The aim is to find, among 8 crystals that contain lanthanum, a crystal whose formation energy comes to -2.20 eV/atom within 0.10 eV/atom. The formation energy of one candidate at a time is calculated with PBEsol in GPAW 26.7.0. For each candidate, the mean nearest-neighbour distance is already available from earlier calculations and is collected in the table that follows.

```
candidate         structure  mean nearest-neighbour distance (Å)
La2CrO4              I4/mmm                                 2.08
LaCoPtSi2             I-4m2                                 2.55
LaInO3     cubic perovskite                                 2.23
LaAl3Pd2             P6/mmm                                 2.72
LaAgSO                 P3m1                                 2.40
LaBi3            Cu3Au type                                 3.49
La4Zr3O12               R-3                                 2.13
LaYO3                 P-3m1                                 2.33
```

For crystals that contain lanthanum, earlier results show that the mean nearest-neighbour distance and the formation energy mostly rise together, with a larger mean nearest-neighbour distance usually meaning a higher formation energy. This pattern guided which candidates were tried.

The search starts with LaAl3Pd2, whose formation energy comes out at -0.84 eV/atom.

The result is too high. A crystal with a smaller mean nearest-neighbour distance is chosen next, namely LaInO3, with 2.23 Å, and the calculation gives -2.27 eV/atom.

That result matches the target of -2.20 eV/atom, so this crystal is the one that was sought.